The goal was to identify which of 13 crystals of space group P-3m1 has a mean nearest-neighbour distance of 2.944 Å to within 0.040 Å. For this purpose, the mean nearest-neighbour distance was calculated with MACE-MPA-0 in MACE 0.3.16, one candidate after another.

Each candidate's mean atomic mass was known beforehand and is given in the table below.

```json
[
  {"candidate": "Pt2Ru3", "mean atomic mass (u)": 138.7},
  {"candidate": "Sn3Te2S", "mean atomic mass (u)": 107.2},
  {"candidate": "Zr2GeO6", "mean atomic mass (u)": 39.0},
  {"candidate": "Sr2MnGeO6", "mean atomic mass (u)": 39.9},
  {"candidate": "NbMo2", "mean atomic mass (u)": 94.9},
  {"candidate": "Ti2MnFe9N3", "mean atomic mass (u)": 46.4},
  {"candidate": "Zn3Te2Se", "mean atomic mass (u)": 88.4},
  {"candidate": "InAu", "mean atomic mass (u)": 155.9},
  {"candidate": "AuRhSn2", "mean atomic mass (u)": 134.3},
  {"candidate": "HfTi2O6", "mean atomic mass (u)": 41.1},
  {"candidate": "Ti2Ni", "mean atomic mass (u)": 51.5},
  {"candidate": "Ta3Nb3C2S4", "mean atomic mass (u)": 81.2},
  {"candidate": "MnCdTe2", "mean atomic mass (u)": 105.6}
]
```

Earlier results for crystals of space group P-3m1 show that those with a higher mean atomic mass mostly also have a larger mean nearest-neighbour distance, and this trend guided the choice among the candidates.

We began with Sn3Te2S, for which the calculation yields 3.076 Å.

This is above the target, so we turned to a crystal with a lower mean atomic mass, namely Zn3Te2Se (88.4 u), which gives 2.784 Å.

Going by a linear estimate through the last two results, the target lies at a mean atomic mass near 98.7 u. Among the remaining crystals, NbMo2 is closest with 94.9 u, and it gives 2.767 Å.

Unexpectedly in light of the rule of thumb, NbMo2 brings the value further from the target, implying that more than the mean atomic mass is involved. We then continued the search. As the value lies below the target, the search continued with MnCdTe2, which has a higher mean atomic mass of 105.6 u and gives 2.962 Å.

This candidate is accordingly the crystal in question, which brought the search to an end.